We look for a formation energy of -1.85 eV/atom, within 0.10 eV/atom, among 12 crystals that contain aluminium. One crystal is calculated at a time. The method is MACE-MPA-0, and the program is MACE.

The table below lists the mean nearest-neighbour distance of each candidate. These values come from earlier calculations.

\begin{tabular}{lrr}
\hline
candidate & structure & mean nearest-neighbour distance (Å) \\
\hline
Al4CuAg & I422 & 2.6357 \\
LaSc2AlO6 & Pmn2\_1 & 1.9595 \\
Al2CoMo & P4/mmm & 2.5202 \\
Sr4AlGa3Si4H4 & P3m1 & 2.1237 \\
Na2AlGaSi4O12 & C2 & 1.7366 \\
Al3Pt & Cu3Au type & 2.7529 \\
AlNiCuRh & Pmm2 & 2.5163 \\
AlCuAs2P2 & C2 & 2.3656 \\
Al2Ga2CO4 & Cc & 1.8314 \\
La2AlBiO6 & R-3 & 2.0767 \\
Al2In2Sb3As & Cmm2 & 2.6372 \\
Sc5Al2N7 & R-3m & 2.1848 \\
\hline
\end{tabular}

Earlier results for crystals that contain aluminium show a trend. Those with a larger mean nearest-neighbour distance mostly have a higher formation energy. This trend guides the choice of candidates.

First, Al2CoMo is calculated. It gives -0.34 eV/atom.

The value exceeds the target. The search moves to a smaller mean nearest-neighbour distance. Sr4AlGa3Si4H4 has 2.1237 Å and gives -0.46 eV/atom.

This lies above the target. Next is Na2AlGaSi4O12, whose mean nearest-neighbour distance is smaller, at 1.7366 Å. Its result is -2.75 eV/atom.

A linear estimate from the last two results points to a mean nearest-neighbour distance near 1.8887 Å. The closest remaining candidate is Al2Ga2CO4 (1.8314 Å). Its result is -1.92 eV/atom.

This crystal is the one that was searched for.